Using CP2K 2026.2 with LDA, we calculate the minimum direct gap of 15 crystals of space group Cm one at a time, until one reaches 0.533 eV within 0.100 eV.

For each candidate, the mean nearest-neighbour distance from earlier calculations is as follows.

```
candidate	mean nearest-neighbour distance (Å)
Sb2As2Te3S3	2.64
Mg3ZnO4	1.96
Al5GaAs2P4	2.36
Si5Ge7	2.37
Si7SnC8	1.88
LaYSc2O6	2.08
Al2B3PN4	1.53
Al4GaBN6	1.77
Al2GaInSb4	2.65
Zn2GaIn3O8	1.99
ScAl2InO6	1.88
In5BP6	2.28
Mg5CdO6	1.98
Sc2GaInS6	2.38
MgTiO3	1.93
```

Among crystals of space group Cm, a larger mean nearest-neighbour distance has mostly gone with a smaller minimum direct gap in earlier results, and the search uses this as a guide. We start with Al2B3PN4, which gives 1.092 eV. The value lies above the target. Next is Al4GaBN6, whose mean nearest-neighbour distance of 1.77 Å is larger, and it gives 4.177 eV. With Al4GaBN6, the value moved away from the target despite the rule of thumb. Since mean nearest-neighbour distance does not settle it alone, the search continues. With the result too high, we turn to Al2GaInSb4, which has a larger mean nearest-neighbour distance (2.65 Å). Result: 0.469 eV. The search is therefore over: this crystal meets 0.533 eV.